It is asked which of 14 crystals of space group R-3m has a mean nearest-neighbour distance of 1.9912 Å, within 0.0400 Å. The mean nearest-neighbour distance is calculated with r2SCAN in VASP for one candidate at a time.

For all candidates the mean atomic mass is known in advance. The values are given in the following table.

```
candidate   mean atomic mass (u)
Mg3ZnO4                       25
Y6AlGaC2                      65
Sr3Tc2O8                      45
CdFe6Si                       59
Ca3Mn2O8                      28
HfSn3Se8                      97
KPb3                         165
Zn2Ga3InO8                    42
TaNb                         137
W2N                          127
LaCuS2                        67
Cu2H3IO3                      34
YIn3N4                        61
Ti2CN                         30
```

The choice is guided by a trend seen in earlier results for crystals of space group R-3m: among them, a higher mean atomic mass mostly goes with a larger mean nearest-neighbour distance.

1. As the first candidate, LaCuS2 is taken. Its mean nearest-neighbour distance comes out as 2.3090 Å.
2. The value is too high. The next candidate is therefore Cu2H3IO3, whose mean atomic mass is lower, at 34 u, and for which 1.3693 Å is obtained.
3. A linear estimate from the last two results puts the target at a mean atomic mass of about 56 u. The closest remaining candidate is CdFe6Si (59 u), for which 2.3952 Å is obtained.
4. A straight line through the last two results places the target at a mean atomic mass of about 49 u. Of the candidates left, Sr3Tc2O8 comes nearest, with 45 u, and it gives 1.9660 Å.

Since this value lies within the tolerance, the crystal is identified as the one that was sought, four runs having been made in all.